The question was at which uniaxial strain along x the volume per atom of SnO2 (rutile) reached 12.93 Å³, within 0.02 Å³. We answered it with PBE calculations in the unnamed plane-wave code. The answer had to come from runs at 0, +0.6, +1.2, +1.8, +2.4 and +3 %. Those were the only settings allowed.

At +1.2 %, the first run gave 12.73 Å³.

The current value was too low. The next step followed from the fact that stretching a crystal usually gives it more volume. We chose +3 %. It gave 12.96 Å³.

One result at +1.2 % was on one side and one at +3 % on the other. We ran at +2.4 %, between them, and got 12.88 Å³.

We stopped here. The neighbours +2.4 % and +3 % gave results on either side of the target of 12.93 Å³, but both fell outside the tolerance. The closer was +3 %, at 12.96 Å³. Interpolating linearly between them gave roughly +2.77 %.